At which uniaxial strain along x does the pressure of BN (wurtzite) reach -8.8 GPa, within 0.4 GPa? We answer this with PBEsol calculations in the unnamed code. The search is limited to +0.6, +1.2, +1.8, +2.4 and +3 %. Runs at other settings are not possible.

The first run, at +0.6 %, gives -2.3 GPa. Because stretching a crystal lowers the pressure in it, a result that is too high calls for a move toward +1.8 %. That run gives -6.5 GPa. A straight line through the last two runs reaches the target near +2.46 %. The closest available setting is +2.4 %, which gives -8.6 GPa. This lies within the tolerance of the target. The search took three runs.